Which of the crystals that contain gallium has the Debye temperature we are after?

We have 13 crystals that contain gallium and want the one with a Debye temperature of 209.9 K, allowing 10.0 K. The Debye temperature is calculated with PET-OMat-S in UPET 0.3.1 for one candidate at a time. Each candidate comes with a known mean atomic mass, shown in this table.

| candidate | mean atomic mass (u) |
|---|---|
| Al2Ga2Sb3As (Fmm2) | 79.2 |
| AlGa2In2P5 (I-4m2) | 55.1 |
| YGaIn3N5 (R3m) | 57.3 |
| Ga3B2P5 (R3m) | 38.6 |
| AlGa2InAsP3 (Pm) | 56.1 |
| Zn3Ga3SbAs2S3 (Cm) | 64.4 |
| AlGa2AsP2 (P3m1) | 50.5 |
| GaBP2 (P3m1) | 35.6 |
| GaIn5As3P3 (P3m1) | 80.1 |
| AlGaInTe3 (C2/m) | 99.1 |
| ScGa3In2N6 (Cm) | 47.3 |
| Sr2VGaO6 (P4/mmm) | 39.2 |
| Al3Ga3Sb4As2 (Cm) | 77.2 |

Earlier results for crystals that contain gallium show that those with a higher mean atomic mass mostly have a lower Debye temperature. We use this to guide the choice. Our first run is for GaIn5As3P3, which gives 268.7 K. That is too high, so the next candidate should have a higher mean atomic mass: AlGaInTe3, with 99.1 u. It gives 205.8 K. That meets the target of 209.9 K within the tolerance, so this is the crystal we wanted.